**Controlling the volume per atom of Sr2Cl2O (Cmmm) with the pressure**

The task is to find the pressure that gives Sr2Cl2O (Cmmm) a volume per atom of 23.24 Å³ within 0.10 Å³. Each run is an r2SCAN calculation in VASP 6.6.1. Calculations can only be done at 0, 1.5, 3 and 6 GPa.

The first run is at 0 GPa and gives 24.06 Å³.

So far the value is too high. The next setting follows from the fact that pressure lowers the volume per atom, which points to 1.5 GPa. Its result is 23.29 Å³. This is close enough to 23.24 Å³, and the search ends after two runs.